Calculations with PBEsol in GPAW are used to determine the thickness of a film with (100) faces at which AlCuO2 (Pna2_1) has a surface energy of 1.055 J/m², within 0.010 J/m². Because the runs were restricted to 5.2, 7.8, 10.4 and 13 Å, intermediate settings are not considered here.

The first run, at 5.2 Å, gives 0.731 J/m². Because the opening run at the extreme end of the range already produced a value below the target, the search could move in one direction only. At 7.8 Å the result was 1.021 J/m². Since the last step did not go far enough, the setting is moved further in the same direction, to 10.4 Å, where the result is 1.048 J/m². The result is close enough to the target value of 1.055 J/m², so the search ends after three runs.